Search over share of N replaced by P for a target lattice parameter a in BN (P6_3/mmc)

Goal: a lattice parameter a of 3.2312 Å (within 0.0400 Å) for BN (P6_3/mmc), reached by changing the share of N replaced by P. Calculations were done with rVV10 in the unnamed code. Only the settings 0, 66.7, 83.3 and 100 % were available for the runs.

Starting at 0 %, we obtained 2.5166 Å. After the first run at the end of the range gave too low a value, the only settings left were on one side of it. We ran 83.3 % next. The result was 3.1113 Å.

The step had been in the right direction but too small. A run further on, at 100 %, gave 3.2187 Å. It lay within the tolerance, and the search stopped there.

All runs described above are listed below in the order in which they were made.

```
share replaced (%)   a (Å)
0                   2.5166
83.3                3.1113
100                 3.2187
```